We look for the thickness of a hydrogen-capped film with (001) faces that brings the minimum direct gap of Si (diamond) to 0.82 eV (tolerance 0.05 eV), using PBE in VASP. These calculations use structures relaxed earlier with PBEsol. Runs are possible only at 5.4, 10.9, 16.3 and 21.7 Å.

A run at 5.4 Å opens the search with 2.02 eV. The first run uses the setting at one end of the range and gives a value that is too high. Only settings on one side remain, so 10.9 Å comes next. It gives 1.18 eV. The change points the right way but falls short. We continue to 16.3 Å and get 0.91 eV. The step moves toward the target but stops short, so we go further, to 21.7 Å, and obtain 0.79 eV. That is within the tolerance. The search ends after four runs.